Searching over biaxial strain in the (001) plane for a target band gap in V2O5 (P2_1/m)

I looked for the biaxial strain in the (001) plane at which V2O5 (P2_1/m) has a band gap of 1.83 eV, allowing 0.01 eV either way, and used SCAN+rVV10 in VASP for every run. Runs can be done at -1.2, 0, +1.2 and +2.4 % and at no other setting.

The first run, at 0 %, gave 1.73 eV.

The value is too low, and one run alone does not show the direction. A second run at -1.2 % gave 1.83 eV. Since this lies within the tolerance, no further runs were needed. The search took two runs in total.